# Screening crystals of two elements by minimum direct gap

Which of 16 crystals of two elements has a minimum direct gap of 5.11 eV, within 0.30 eV? We calculate the minimum direct gap for one candidate at a time, with LMBJ in VASP. The crystal structures come from an earlier relaxation with r2SCAN.

Each candidate comes with a known mean atomic mass, listed below.

```
candidate	mean atomic mass (u)
GaSb (wurtzite)	96
SnS (Cmcm)	75
GaSb (zinc blende)	96
BaO (P6_3/mmc)	77
BeO (wurtzite)	13
In2O3 (C2/m)	56
GeC (P6_3mc)	42
CaO (rock salt)	28
Sc2O3 (C2/m)	28
CdSe (wurtzite)	96
CdO (wurtzite)	64
BaO2 (I4/mmm)	56
PbSe2 (Pbcn)	122
Al2O3 (C2/m)	20
Ga2O3 (C2/m)	37
Lu2O3 (C2/m)	80
```

For crystals of two elements, earlier results link the two properties: when the mean atomic mass is higher, the minimum direct gap is mostly smaller. We choose candidates with this in mind. The first candidate is CaO. Its minimum direct gap comes out as 5.76 eV. We need a lower value, so we move to a higher mean atomic mass. Ga2O3 has 37 u and gives 4.88 eV. This is the crystal we are looking for, so the search ends.